It is to be determined at which biaxial strain in the (100) plane the volume per atom of Sr2Al2GaGe (Pmm2) reaches 26.155 Å³, within 0.050 Å³. This is answered by calculations with PBEsol in GPAW 26.7.0. Calculations can be performed only at -0.75, 0, +0.75 and +1.5 %.

At 0 %, a value of 25.590 Å³ is obtained in the first run. The value obtained so far is too low. Since stretching a crystal usually gives it more volume, the next run is made with +0.75 %, which gives 25.889 Å³. A linear estimate places the target at about +1.42 %. Since +1.5 % is the nearest setting available, the next run is made there, with a result of 26.189 Å³. This is within the tolerance around the target of 26.155 Å³, and the search is ended after three runs.